## Finding the share of Hf replaced by Zr that gives Hf3Si3N8 (R3) a chosen bulk modulus

The question is which share of Hf replaced by Zr brings the bulk modulus of Hf3Si3N8 (R3) to 153 GPa, within 1 GPa. Calculations with PET-OMat-S in UPET answer it. Runs are possible only at 0, 33.3, 66.7 and 100 %.

The first run, at 0 %, gives 161 GPa. The first setting lay at the edge of the range. The resulting value was too high. The search could only continue in one direction. It continued with 66.7 %. The value there is 153 GPa. The result lies within the tolerance. No further runs are needed.